## Finding the biaxial strain in the (001) plane that gives AlPO4 (I-4) a target density

You vary the biaxial strain in the (001) plane for AlPO4 (I-4) until its density comes to 2.16 g/cm³ within 0.01 g/cm³. The calculations run in UPET with PET-MAD-S 1.6. You can run the calculation only at -2, -1, 0, +1 and +2 %.

The first run, at 0 %, gives 2.19 g/cm³. So far the result is too high. We know that stretching a crystal usually lowers its density. This tells us which side to search, and the next run uses +2 %, which gives 2.12 g/cm³. Drawing a straight line through the last two results puts the target near +0.9 %. The run at +1 %, the nearest setting, gives 2.15 g/cm³. With this result the search is complete.